Matching a target band gap across crystals that contain caesium

This search asks which of 11 crystals that contain caesium has a band gap of 3.026 eV, within 0.100 eV. We calculate the band gap with PBE in the unnamed plane-wave code, one candidate at a time. The following table lists the formation energy for each candidate, taken from earlier calculations.

```json
[
  {"candidate": "Cs2PtBr3Cl3 (R3m)", "formation energy (eV/atom)": -1.237},
  {"candidate": "CsSn2Cl5 (I4/mcm)", "formation energy (eV/atom)": -1.340},
  {"candidate": "Cs2AlCuI6 (Fm-3m)", "formation energy (eV/atom)": -0.948},
  {"candidate": "Cs2RbPb3I9 (P-3m1)", "formation energy (eV/atom)": -1.118},
  {"candidate": "Cs2Pb2I5Br (I4/mmm)", "formation energy (eV/atom)": -1.179},
  {"candidate": "Cs2GaCuI6 (Fm-3m)", "formation energy (eV/atom)": -0.889},
  {"candidate": "CsAgAuCl3 (Ama2)", "formation energy (eV/atom)": -0.884},
  {"candidate": "CsRb4Ca2As3 (I4/mmm)", "formation energy (eV/atom)": -0.541},
  {"candidate": "Cs4RbCa2As3 (I4/mmm)", "formation energy (eV/atom)": -0.530},
  {"candidate": "Cs2Rb3KBr6 (Cmmm)", "formation energy (eV/atom)": -1.790},
  {"candidate": "Cs2PdBr4 (P4/mmm)", "formation energy (eV/atom)": -1.316}
]
```

For crystals that contain caesium, earlier results link a higher formation energy to a smaller band gap in most cases, and the choice of the next candidate follows this trend.

1. First, we calculate Cs2Rb3KBr6 and obtain 3.978 eV.
2. The result exceeds the target. We pick CsSn2Cl5, with a higher formation energy of -1.340 eV/atom, and obtain 3.071 eV.

This crystal meets the target, and the search ends.